Among 14 films with (0001) faces that contain titanium, we look for a work function of 4.549 eV, allowing a tolerance of 0.070 eV. The work function is computed with PBEsol in GPAW, one candidate at a time.

The mean nearest-neighbour distance of each candidate is known from earlier calculations and is listed in the following table.

| candidate | crystal structure | film | mean nearest-neighbour distance (Å) |
|---|---|---|---|
| TiTa(0001) | – | 9 Å, Ta at the surface | 2.8625 |
| Ti3Nb2(0001) | – | 12 Å, Nb at the surface | 2.8708 |
| HfTi3(0001) | P6_3/mmc | 9.3 Å | 2.7576 |
| Ti3Ta2(0001) | – | 12 Å, Ta at the surface | 2.8489 |
| Ti2O3(0001) | R-3c | 9.3 Å | 1.9299 |
| Ti3Al(0001) | P6_3/mmc | 11.5 Å | 2.7790 |
| Ti3N2(0001) | R-3c | 7.2 Å | 1.9763 |
| TiAg(0001) | – | 9 Å, Ag at the surface | 2.7831 |
| Ti(0001) | hcp | 18.3 Å | 2.7773 |
| Ti11Nb2(0001) | – | 12 Å, Nb at the surface | 2.6204 |
| Ti3Cu2(0001) | – | 12 Å, Cu at the surface | 2.6349 |
| ZrTi3(0001) | P6_3/mmc | 9.4 Å | 2.7749 |
| Ti11Ta2(0001) | – | 12 Å, Ta at the surface | 2.6216 |
| Zr2Ti11(0001) | – | 12 Å, Zr at the surface | 2.6863 |

For films with (0001) faces that contain titanium, earlier results indicate that the work function is mostly larger when the mean nearest-neighbour distance is larger. The search makes use of this. Starting with TiTa(0001), we obtain a work function of 5.050 eV. The value exceeds the target, so we turn to a smaller mean nearest-neighbour distance and calculate Ti3Cu2(0001) (2.6349 Å), which yields 3.727 eV. The last two results define a straight line that reaches the target at a mean nearest-neighbour distance of about 2.7763 Å. The nearest candidate still available is Ti(0001), with 2.7773 Å, and its result is 4.519 eV. No further crystals need to be examined, since this one meets the target within the tolerance.